### Finding the biaxial strain in the (001) plane that gives AlB3As4 (P-43m) a chosen effective electron mass

The question is at which biaxial strain in the (001) plane the effective electron mass of AlB3As4 (P-43m) reaches 0.221 mₑ, within 0.005 mₑ. Calculations with RPBE+D3 in VASP answer it. Values can be obtained at -4.5, -3, -1.5 and 0 %, but not in between.

Starting at -3 %, the value is 0.318 mₑ. This is above the target. A second run, at 0 %, is needed to find the direction. It gives 0.222 mₑ. That is within the tolerance, so no further run is needed.